**Crystals that contain aluminium: selection by mean nearest-neighbour distance**

This section searches 15 crystals that contain aluminium for a crystal with a mean nearest-neighbour distance of 2.3858 Å, allowing a deviation of 0.0300 Å. Calculations with HSE06 in VASP are carried out for one candidate after another.

Each candidate's mean atomic mass is known beforehand and appears in the following table.

```
candidate	structure	mean atomic mass (u)
AlInAs2	P3m1	73
MgAlGaO4	Imma	26
ScAlN2	P4/mmm	25
Al3GaAg4S8	C2	52
AlB2N3	P-4m2	15
Al4GaSb3P2	Imm2	60
LaAlO3	R-3c	43
Al2CuAgO4	P-6m2	36
Al2InP3	I-4m2	44
Al2Ru	antifluorite	52
AlCdNO	Pmc2_1	42
Li2AlGaTe4	Pc	78
ScAlGa2O6	R3	31
Al2CuAgTe4	P1	92
Al2In3P5	I-4m2	55
```

For crystals that contain aluminium, earlier results show a general trend: where the mean atomic mass is higher, the mean nearest-neighbour distance is mostly larger. This trend guides the choice.

The first calculation is made for Al2Ru and yields 2.5124 Å.

This is too high, so the next candidate should have a lower mean atomic mass: Al2InP3, with 44 u. It gives 2.4039 Å.

Since this result is within the tolerance of the target value, the search among the candidates is complete.